The target is a mean nearest-neighbour distance of 2.600 Å ± 0.006 Å for CaCu5 (P6/mmm). The required share of Cu replaced by Zn is found from MACE-MPA-0 runs in MACE. The accessible settings are restricted to 0, 20, 60, 80 and 100 %.

At 80 %, the result is 2.665 Å.

This is too high, and one run does not show the direction, so a second run follows at 20 %. It gives 2.601 Å. With 2.601 Å, the run at 20 % meets the target. The search took two runs.